This search covers 14 crystals that contain indium. It looks for a band gap of 1.305 eV, within 0.100 eV. Each run is a PBE0 calculation in VASP for a single candidate. The geometries come from a prior relaxation with r2SCAN.

Known mean atomic masses of the candidates:

```
candidate    structure  mean atomic mass (u)
ScAl2InN4        I-4m2                    34
In5As3P2          Imm2                    86
GaInTeS2          Imm2                    75
GaInN2            P3m1                    53
InAs              Pa-3                    95
AlIn5As5P           Pm                    84
AlGa2InAs4        P3m1                    73
NaInSe2          I-42d                    74
Al4In2As3P3         Cm                    55
Sc2AlIn3N6        Fmmm                    45
In2H2C           I-4m2                    49
In6WO12            R-3                    56
Y2Sc3InN6         C2/m                    43
AlIn4Sb3P2        Imm2                    91
```

Among crystals that contain indium, a higher mean atomic mass mostly goes with a smaller band gap. Earlier results show this. The search uses it as a guide.

The first candidate is GaInTeS2. Its band gap comes out as 3.436 eV. Too high. The next pick is InAs, whose mean atomic mass is higher, at 95 u. It gives 0.672 eV. By a straight line through the last two points, the target needs a mean atomic mass of about 90 u. Of the remaining crystals, AlIn4Sb3P2 is closest with 91 u. It yields 1.194 eV. The last two results define a straight line. It reaches the target near a mean atomic mass of 90 u. In5As3P2 is the nearest candidate left, at 86 u. It gives 1.254 eV. This crystal is the one sought. The search ends after four runs.